Find the strain along [001] under uniaxial stress for which the volume per atom of GaInAsP (Cm) is 24.229 Å³, to within 0.020 Å³. The volume per atom comes from r2SCAN calculations in VASP. The available settings are 0, +1, +2 and +3 %. There are no runs at any other setting.

We start at +3 %. That gives 24.614 Å³. We know that stretching a crystal usually gives it more volume. With the current value too high, that points to +2 %, and the run there gives 24.486 Å³. Draw a straight line through the last two points: it hits the target near 0.0 %. We take 0 %, the closest setting, and get 24.233 Å³. This lies within the tolerance of the target, and the search is done.